In this example we had 12 crystals that contain aluminium and wanted to find one with a volume per atom of 17.0 Å³, within 0.6 Å³. We calculated the volume per atom with PBE in VASP, one candidate at a time.

Before starting, we collected the known mean atomic mass of each candidate in a table.

| candidate | structure | mean atomic mass (u) |
|---|---|---|
| NbAl2 | P4/mmm | 48.96 |
| ScAl3N4 | P4/mmm | 22.74 |
| AlIn2As3 | P6_3mc | 80.23 |
| AlNi3 | P-6m2 | 50.77 |
| Al2GaP3 | P1 | 36.10 |
| AlIn2As3 | Cmc2_1 | 80.23 |
| Al5Cl | P4/mmm | 28.39 |
| Al4O | P4/mmm | 24.79 |
| Al3Pd | P6/mmm | 46.84 |
| NaAl2O3 | Cm | 20.83 |
| Al2Pt | antifluorite | 83.01 |
| Al3BP4 | Pm-3m | 26.96 |

Among crystals that contain aluminium, a higher mean atomic mass had mostly gone together with a larger volume per atom in earlier results. This pattern helped us decide which candidate to try.

As the first candidate we took AlIn2As3 (P6_3mc). The result was 27.4 Å³.

We were above the target. Following the rule of thumb, we tried Al5Cl, whose mean atomic mass of 28.39 u is lower. The result was 17.7 Å³.

A straight line through the last two results put the target at a mean atomic mass of about 24.65 u. Of the candidates left, Al4O came nearest (24.79 u), and it gave 16.9 Å³.

Since this matched the target of 17.0 Å³ closely enough, we had found the crystal we wanted.